The question here is which biaxial strain in the (11-20) plane gives FeNiGe (P6_3/mmc) a mean nearest-neighbour distance of 2.4246 Å, within 0.0010 Å. I calculated it with PBE in GPAW. I have 0, +0.8, +1.6 and +2.4 % to choose from when setting up runs, and nothing in between.

Starting at +2.4 %, I get 2.4333 Å. The result so far is too high. Since stretching a crystal usually moves its atoms apart, I moved to +1.6 %, which gives 2.4278 Å. The linear estimate from the last two points is about +1.13 %. I ran the closest available setting, +0.8 %, and got 2.4229 Å. The search ends without a match. The target of 2.4246 Å lies between the results for +0.8 % and +1.6 %, which are neighbouring settings, but neither is within the tolerance. The closest is +0.8 %, with 2.4229 Å. A straight line between the two results reaches the target at about +1.08 %.